**Search for a given density of states near the Fermi level among films that contain tantalum**

Which of 13 films that contain tantalum has a density of states near the Fermi level of 0.38 states/eV per atom, within a tolerance of 0.03 states/eV per atom? To answer this, the density of states near the Fermi level is computed for each candidate in turn with r2SCAN in VASP 6.6.1. Previous calculations have established the mean nearest-neighbour distance of each candidate, and these values are summarized in the table.

| candidate | crystal structure | film | mean nearest-neighbour distance (Å) |
|---|---|---|---|
| TaWMoSi6(100) | Fmm2 | 9.1 Å | 2.5557 |
| TaMo2(100) | Fmmm | 6.3 Å | 2.5893 |
| TaW3Si8(001) | C2/m | 7.9 Å | 2.5299 |
| Zr2TaC2N(001) | I4/mmm | 6.8 Å | 2.1978 |
| Ta2NbIr(110) | Heusler | 6.8 Å | 2.7216 |
| TaNbP2(010) | Pmm2 | 11.6 Å | 2.4766 |
| TiTaSi4(100) | C2/m | 20.4 Å | 2.5149 |
| TaVRu2(110) | P4/mmm | 4.1 Å | 2.5371 |
| TaRu3(111) | Cu3Au type | 4.5 Å | 2.5568 |
| TaNbN2(010) | Pmm2 | 4.4 Å | 2.1098 |
| TiTaCN(11-20) | R3m | 4.6 Å | 2.0907 |
| TaNiB2(001) | Pnma | 4.1 Å | 1.9290 |
| HfTaN2(11-20) | P-6m2 | 6.0 Å | 2.0869 |

For films that contain tantalum, the mean nearest-neighbour distance and the density of states near the Fermi level have been found to rise together in most cases, which informs the selection of the next candidate.

The first candidate is TaRu3(111), and its density of states near the Fermi level comes out at 1.12 states/eV per atom.

As the result is too high, HfTaN2(11-20) is chosen next, its mean nearest-neighbour distance of 2.0869 Å being smaller. It produces 0.37 states/eV per atom.

With this value the search is complete, as this crystal meets the requirement.